Progress on matching a set mean nearest-neighbour distance among crystals of space group Amm2

Using PET-OMat-S in UPET, we searched among 11 crystals of space group Amm2 for one whose mean nearest-neighbour distance is 2.4011 Å, allowing a deviation of 0.0300 Å, and calculated the candidates one by one.

For each candidate we already had the mean atomic mass, as shown in the following table.

| candidate | mean atomic mass (u) |
|---|---|
| FeNi3Si2 | 48.02 |
| Al3GaSb3As | 73.86 |
| Ir2Ru | 161.84 |
| Hf3VO8 | 59.53 |
| Co2Pd4Si3 | 69.76 |
| VCr3B3C | 31.42 |
| Sc6AlIn3N10 | 39.06 |
| CoPdSi | 64.48 |
| AlGa2InP4 | 50.64 |
| TiCo2WO8 | 39.80 |
| VMoB2 | 42.13 |

Earlier results for crystals of space group Amm2 show that those with a higher mean atomic mass mostly also have a larger mean nearest-neighbour distance, and this was used to guide the choice of candidates.

1. A first calculation, for TiCo2WO8, yielded a mean nearest-neighbour distance of 1.8188 Å.
2. This is too low, so we turned next to a crystal with a higher mean atomic mass, namely Ir2Ru, whose mean atomic mass is 161.84 u. It gave 2.6968 Å.
3. With the value above the target, we moved to Al3GaSb3As, whose mean atomic mass of 73.86 u is lower, and found 2.6017 Å.
4. Since the value lay above the target, the next candidate was FeNi3Si2, which has a lower mean atomic mass of 48.02 u, and its calculation returned 2.3536 Å.
5. Drawing a straight line through the two most recent results points to a mean atomic mass of roughly 52.97 u. Among the candidates left, AlGa2InP4 lies closest, at 50.64 u, and its calculation returned 2.4031 Å.

The search therefore stopped with this crystal as the one being looked for.